The strain normal to the plane of ZrNbCN (P4mm) should come to -0.97 %, within 0.10 %. I searched for the biaxial strain in the (001) plane that does this, using PBE in the unnamed plane-wave code. We can only run it at -3, -1.5, +1.5 and +3 %.

At +1.5 %, the result was -0.50 %. So far the value is too high. Since a crystal that is stretched in a plane usually gets thinner across it, the next setting should be +3 %. It gives -0.97 %. This lies within the tolerance of the target. The search took two runs.